Finding the pressure at which Os (hcp) has the desired melting point

This search concerns Os (hcp): which pressure brings its melting point to 3237 K, within 20 K? Each run is a calculation with r2SCAN in VASP. Melting points come from a machine-learned potential, with a correction to r2SCAN. The available settings are limited to 0, 2.5, 5 and 7.5 GPa, and no runs can be made at other values.

The first run, at 7.5 GPa, gives 3462 K. The first value, obtained at the extreme setting, exceeds the target. Only one side is left open, and the next run, with 5 GPa, gives 3383 K. A straight line through the last two runs reaches the target at about 0.4 GPa. The nearest setting available is 0 GPa, which gives 3069 K. A linear estimate through the two latest runs gives about 2.7 GPa. The run at the nearest setting, 2.5 GPa, yields 3235 K. The result lies within the tolerance of the target value, so the search is complete after four runs.